Which of 13 crystals of space group P3m1 has a volume per atom of 13.46 Å³, within 0.60 Å³? The volume per atom is calculated for one candidate at a time with PET-MAD-S 1.6+D3(BJ) in UPET.

The mean atomic mass of each candidate is already known:

```
candidate  mean atomic mass (u)
Al6As5P                   47.29
Ga4TeSe3                  80.43
In2CS                     68.43
Ga4SeS3                   56.76
Ga6As5P                   68.66
GeSnSeS3                  61.08
In4TeSeS2                 91.25
ZnCdO2                    52.45
Ga2PN                     46.11
Al3Ga5S8                  42.88
HfSnSe2S2                 86.54
ScGaInN3                  45.25
In6As5P                   91.21
```

Candidates are selected according to a trend among crystals of space group P3m1: earlier results show that a higher mean atomic mass mostly goes with a larger volume per atom.

In4TeSeS2 is taken first and gives 28.96 Å³. Too high, so the search turns to a lower mean atomic mass, choosing ScGaInN3 (45.25 u), which gives 10.92 Å³. From the last two results, a linear estimate gives a mean atomic mass of about 51.73 u. The closest candidate left is ZnCdO2 (52.45 u), which gives 13.74 Å³. This crystal meets the criterion, and the search concludes after three runs.